Using PBEsol in VASP 6.6.1, we calculate the volume per atom of 13 crystals that contain mercury one by one until a value of 26.827 Å³, within 0.400 Å³, turns up.

The mean atomic masses of all candidates are available beforehand and listed here:

| candidate | structure | mean atomic mass (u) |
|---|---|---|
| Cu2HgPbSeS3 | P1 | 89 |
| HgPb3S4 | Pm-3m | 119 |
| Zn3Hg2Se4S | R3m | 95 |
| Hg7SeS6 | Imm2 | 120 |
| ZnCdHg4Te6 | Cm | 145 |
| HgPb2Se3 | Immm | 142 |
| HgPb2SeS2 | P3m1 | 126 |
| Hg2SeS | P3m1 | 128 |
| Cd3HgTe2S2 | Cm | 107 |
| Au2HgSnSe4 | I-42m | 129 |
| MgBeHgS3 | P3m1 | 55 |
| Cd3HgSe4 | Cm | 107 |
| CsHgSb | P6_3/mmc | 152 |

Earlier results for crystals that contain mercury point to a trend. A higher mean atomic mass mostly comes with a larger volume per atom, so we pick candidates accordingly.

The first candidate is Hg7SeS6, with a volume per atom of 25.994 Å³. That's too low, so next is a crystal with a higher mean atomic mass: HgPb2SeS2, at 126 u. It gives 24.691 Å³. HgPb2SeS2 does not follow the rule of thumb: its result lies further from the target. Other things besides the mean atomic mass matter, and the search continues. Because the result is too low, HgPb2Se3 is calculated next. Its mean atomic mass of 142 u is higher, and it yields 26.556 Å³. The value is within the tolerance, so the search ends with this crystal after three runs.